### Searching crystals of space group R-3 for a given band gap

The task is to find, among 10 crystals of space group R-3, one whose band gap is 2.99 eV within 0.20 eV. The band gap comes from PBE calculations in Quantum ESPRESSO, run for one candidate at a time.

For each candidate, the formation energy from earlier calculations is as follows.

```
candidate,formation energy (eV/atom)
Li8TaO6,-2.0145
NaLiN2O6,-0.9268
ScInO3,-2.4926
La2YAlO6,-3.2987
ScIn3O6,-2.0368
La3ScO6,-3.4367
ZrMoH2O6,-1.7679
NbCu2BiO6,-1.3151
Na2ReMoO6,-1.8690
K2LiOs2O6,-1.2527
```

Earlier results for crystals of space group R-3 show that those with a higher formation energy mostly have a smaller band gap. That guides the choice of the next candidate.

1. The search begins with La2YAlO6, which gives 4.25 eV.
2. To bring the value down, the next candidate has a higher formation energy: ScInO3 (-2.4926 eV/atom). The result is 3.10 eV.

With this result inside the tolerance, the search is complete after two runs.